# Determination of the biaxial strain in the (100) plane at which MnCoNiPt (Pmm2) attains a prescribed density

The task is to find the biaxial strain in the (100) plane at which the density of MnCoNiPt (Pmm2) reaches 12.370 g/cm³, within 0.010 g/cm³. This is answered by calculations with SevenNet-0 in SevenNet. Runs are possible at -0.5, 0, +0.5 and +1 %, and at no intermediate or other setting.

The initial calculation at 0 % yields 12.462 g/cm³. With the value too high, the choice of the next setting follows from physics: stretching a crystal usually lowers its density. The run at +0.5 % gives 12.372 g/cm³. This result is acceptable within the tolerance, which ends the search.